We looked for a formation energy of -1.24 eV/atom, within 0.10 eV/atom, among 10 crystals that contain niobium. One candidate at a time was calculated with PBE in CP2K.

The following table reports, for each candidate, the volume per atom obtained in earlier calculations.

```
candidate           volume per atom (Å³)
BaSrZrNbO6 (F-43m)                 14.46
Nb3AsP2 (Imm2)                     16.73
HfNbGa6 (C2/m)                     16.77
NbAu3Se4 (P-43m)                   28.72
LuNbPb2O6 (Fm-3m)                  14.62
ZrNbPb2O6 (P4/m)                   14.22
Y2TaNbO8 (Immm)                    13.43
Li2TaNbN4 (C2/m)                   10.58
K2TaNbO6 (P4mm)                    13.21
TaNbP2 (Pmm2)                      15.98
```

In earlier results for crystals that contain niobium, crystals whose volume per atom is larger mostly have a higher formation energy. We rely on this trend when selecting candidates.

We started with K2TaNbO6, which gave -2.62 eV/atom.

The value was too low. The next candidate, Nb3AsP2, has a larger volume per atom of 16.73 Å³, and it gave -0.91 eV/atom.

From the last two results, a linear estimate puts the target at a volume per atom of roughly 16.05 Å³. Among those left, TaNbP2 is nearest with 15.98 Å³. It yielded -1.02 eV/atom.

To lower the result, the next candidate needed a smaller volume per atom. LuNbPb2O6, with 14.62 Å³, gave -2.22 eV/atom.

The search ended without a match. Given the results so far and the rule that guided the search, the wanted crystal should have a volume per atom between 14.62 Å³ and 15.98 Å³. None of the untried candidates falls within this interval. The closest result was that of TaNbP2, at -1.02 eV/atom.